**Selecting one of the crystals that contain nitrogen by its elastic constant C33**

We want a crystal among 8 crystals that contain nitrogen whose elastic constant C33 is 1014 GPa to within 4 GPa. Each candidate is calculated separately with PW91 in GPAW 26.7.0. The table lists the mean nearest-neighbour distance of each candidate, taken from earlier calculations.

| candidate | mean nearest-neighbour distance (Å) |
|---|---|
| ScGaN2 (P4/mmm) | 2.20 |
| BN (wurtzite) | 1.57 |
| InN (wurtzite) | 2.18 |
| GaN (wurtzite) | 1.99 |
| ScAlN2 (P4/mmm) | 2.16 |
| ScInN2 (P4/mmm) | 2.29 |
| AlN (wurtzite) | 1.90 |
| YAlN2 (P4/mmm) | 2.29 |

The choice follows a trend from earlier results for crystals that contain nitrogen: where the mean nearest-neighbour distance is larger, the elastic constant C33 is mostly lower. ScInN2 is calculated first and gives 280 GPa. The value is too low. Moving to a smaller mean nearest-neighbour distance, we take BN, whose mean nearest-neighbour distance is 1.57 Å, and obtain 1016 GPa. This crystal is the match, and the search concludes.